### Identification of a crystal with a prescribed formation energy among crystals that contain tantalum

Among 9 crystals that contain tantalum, the one with a formation energy of −2.840 eV/atom, within 0.100 eV/atom, is sought. The formation energy is calculated for one candidate at a time with PBEsol in SIESTA 5.4.2.

For all candidates, the mean atomic mass is available beforehand. The values are listed below.

```
candidate  structure  mean atomic mass (u)
TiTaN2         P-6m2                    64
Mg4Ta2O9         P-3                    40
Ta3Mo3N4        P4mm                    89
Y2TaNbO8          P2                    48
Sr2ZrTaO6     P4/mmm                    54
TaPbTe3     P6_3/mmc                   154
Ta6GaPb         Pm-3                   170
Ba2TaAsO6      Fm-3m                    63
TaNbMo2         C2/m                   116
```

For crystals that contain tantalum, a higher mean atomic mass has been found in earlier results to go mostly with a higher formation energy, and the selection was guided accordingly.

For Ta3Mo3N4, the first candidate, the formation energy is calculated to be −1.064 eV/atom.

With the result above the target, Mg4Ta2O9 is selected next for its lower mean atomic mass of 40 u. This yields −2.864 eV/atom.

This is within the tolerance of the target, −2.840 eV/atom, and this crystal is therefore identified as the one sought. The search ended after two runs.